The task is to pick, from 13 crystals of four elements, a crystal whose density is 5.50 g/cm³, give or take 0.20 g/cm³. Each candidate is calculated in turn with PBE, using Quantum ESPRESSO.

We already know the mean atomic mass of every candidate. It is shown in the table below.

```
candidate   structure  mean atomic mass (u)
ScInCu2O4       P-3m1                  43.9
LiNbMoO6           R3                  32.4
CaFeCoP2        I-4m2                  43.4
Zr2Nb6C3N5       P3m1                  52.9
Sr2ScNbO6      P4/mmm                  40.9
Bi4AsBrO4        C2/m                 105.5
HfTi2CN2         P3m1                  52.4
AlGa2InS6          Cm                  47.4
ZnCd3TeSe3        R3m                  95.9
KScHf2O6       P4/mmm                  53.7
Mg2HfTiO6        P4mm                  37.1
TaNbGaCo3       P-6m2                  86.7
ZnCoTeO           R3m                  67.0
```

Earlier results for crystals of four elements show that those with a higher mean atomic mass mostly have a higher density as well. We can use this to guide our choice among the candidates.

Our first choice is LiNbMoO6, and the calculation gives 4.40 g/cm³. Too low, so next comes ScInCu2O4 with a higher mean atomic mass of 43.9 u, giving 5.38 g/cm³. This lies close enough to 5.50 g/cm³, so the search ends with this crystal after two runs.